Which biaxial strain in the (10-10) plane brings the volume per atom of BaCuSb (P6_3/mmc) to 27.997 Å³, within 0.020 Å³? CHGNet 0.3.0+D3(BJ) calculations in the chgnet package are made at several settings to find out. The available settings are limited to 0, +0.5, +1 and +1.5 %.

The search starts at +1.5 %, which gives 28.304 Å³. It is known that stretching a crystal usually gives it more volume. The value so far being too high, +0.5 % was chosen next and gave 28.093 Å³. A straight line through the last two runs reaches the target at about +0.05 %. The nearest available setting, 0 %, gives 27.996 Å³. This meets the target of 27.997 Å³ within the tolerance, and the search stops after three runs.